The target is a density of 5.040 g/cm³, within 0.400 g/cm³, among 11 crystals of space group Cmmm. Each candidate's density is calculated in turn with PBEsol in Quantum ESPRESSO. The mean atomic mass of each candidate is already known and is listed below.

| candidate | mean atomic mass (u) |
|---|---|
| SrLi2TaNbO7 | 41 |
| Mn4Zn5Ni | 61 |
| ZrTiO4 | 34 |
| FeCoNi2 | 58 |
| TaNb3W4 | 149 |
| TiCO4 | 21 |
| Fe2Ni2O | 49 |
| HfNb3Se8 | 91 |
| Ca3Ti2SnO9 | 32 |
| TaMo | 138 |
| YNbO4 | 41 |

Among crystals of space group Cmmm, a higher mean atomic mass has mostly gone with a higher density in earlier results. That guided the choice here.

The first candidate is FeCoNi2, with a density of 9.084 g/cm³. Since the value is too high, the next choice is TiCO4, whose mean atomic mass is lower at 21 u. The result is 4.225 g/cm³. The last two results give a linear estimate of about 27 u for the mean atomic mass. Among the remaining candidates, Ca3Ti2SnO9 is nearest at 32 u. It gives 4.442 g/cm³. Too low. I moved to a higher mean atomic mass with SrLi2TaNbO7 (41 u), which gives 5.758 g/cm³. A linear estimate through the last two results puts the mean atomic mass at about 36 u. The nearest remaining crystal, ZrTiO4 at 34 u, gives 4.879 g/cm³. So this crystal is the one that was wanted, and no further candidates need to be checked.